## Which thickness of a film with (110) faces gives Pt (fcc) the wanted density of states near the Fermi level?

The aim is a density of states near the Fermi level of 1.810 states/eV per atom for Pt (fcc), within 0.004 states/eV per atom, by changing the thickness of a film with (110) faces. Each setting was calculated with PBEsol, using the unnamed code. Keep in mind that we can only run the calculations at 4.2, 6.9, 9.7 and 12.5 Å, so the answer has to be one of those settings.

I started at 4.2 Å, which gives 2.561 states/eV per atom. Starting at an extreme setting has a useful consequence here: the value was too high, so every remaining candidate lies on the same side. The next run used 9.7 Å and returned 1.809 states/eV per atom. This is close enough to the target of 1.810 states/eV per atom, and the search ends after two runs.